The task is to find the shear strain between [0001] and [1-100] that gives SiC (wurtzite) a band gap of 2.040 eV within 0.004 eV. Each run is a PBEsol calculation in Quantum ESPRESSO 7.5. Runs are restricted to the following settings: 0, +1.12, +2.25 and +3.38 %.

A first calculation at 0 % returns 2.122 eV. The opening run was at the limit of the settings and gave too high a value. All other settings are therefore on the same side, and +1.12 % came next. It returned 2.107 eV. The last step helped but did not go far enough. At +2.25 %, further in the same direction, the result is 2.075 eV. Drawing a straight line through the last two results gives roughly +3.5 %. The next run is at +3.38 %, the nearest available setting, and gives 2.038 eV. This is close enough to 2.040 eV, and the search ends after four runs.